Biaxial strain in the (0001) plane as a control on the maximum zone-centre phonon frequency without LO shift of AlGa3InP5 (R3m)

This search targets a maximum zone-centre phonon frequency without LO shift of 452.98 cm⁻¹, within 0.40 cm⁻¹, for AlGa3InP5 (R3m). The variable is the biaxial strain in the (0001) plane, and r2SCAN calculations in the unnamed code supply each value. Only the settings 0, +0.75, +1.5 and +2.25 % enter the calculations, so the answer must come from among them.

The search starts at 0 %, where the result is 458.55 cm⁻¹. With the first run at the edge of the range and its value too high, every remaining candidate lies on one side. The search turns to +1.5 % and obtains 452.75 cm⁻¹. This meets the target of 452.98 cm⁻¹ within the tolerance, so no further runs are needed. Between the runs, an interpolation places the exact value of 452.98 cm⁻¹ at about +1.441 %.